We search among 12 crystals that contain silicon for one with a band gap of 0.896 eV within 0.200 eV, computing one candidate after the other with GLLB-SC in GPAW. The calculations start from structures already relaxed with r2SCAN.

For each candidate, the mean atomic mass is already known:

| candidate | structure | mean atomic mass (u) |
|---|---|---|
| Si9C | I-4 | 26 |
| Zr3Si3N8 | P-6 | 34 |
| SiGe2 | C2/m | 58 |
| MgZn3Si2Ge2N8 | P1 | 33 |
| Ba2SrSi6N2O12 | P3 | 33 |
| Ba2Si | antifluorite | 101 |
| SiGe | Pmma | 50 |
| Si3Ge | C2/m | 39 |
| Zn4SiGeSn2N8 | P1 | 44 |
| Na2ZnSiO4 | Pc | 25 |
| Si3SnO8 | Cmmm | 28 |
| SiGe3O8 | P2/m | 31 |

For crystals that contain silicon, earlier results link a higher mean atomic mass mostly to a smaller band gap. We pick candidates with this in mind. The first candidate is Zr3Si3N8, and its band gap comes out as 4.022 eV. The result exceeds the target. Next comes SiGe2, whose mean atomic mass is higher at 58 u, and it yields 0.853 eV. This meets the target 0.896 eV, so this crystal is the one we look for. The search ends after two runs.